The target is a band gap of 5.19 eV for LuAlO3 (Imma), with a tolerance of 0.01 eV. The setting varied is shear strain between [100] and [010]. Each run is an r2SCAN calculation in VASP. The settings that can be computed are 0, +1.5, +3 and +4.5 %.

The search starts at 0 %. The result there is 5.17 eV.

The first run sat at the edge of the available settings. It came out too low. Settings on only one side are left to try. The run with +3 % gives 5.24 eV.

A straight line through the last two runs reaches the target at about +0.9 %. The nearest available setting is +1.5 %. It gives 5.19 eV.

This is within the tolerance of the target. The search ends.

The complete set of runs is tabulated here in sequence.

| strain (%) | band gap (eV) |
|---|---|
| 0 | 5.17 |
| 3 | 5.24 |
| 1.5 | 5.19 |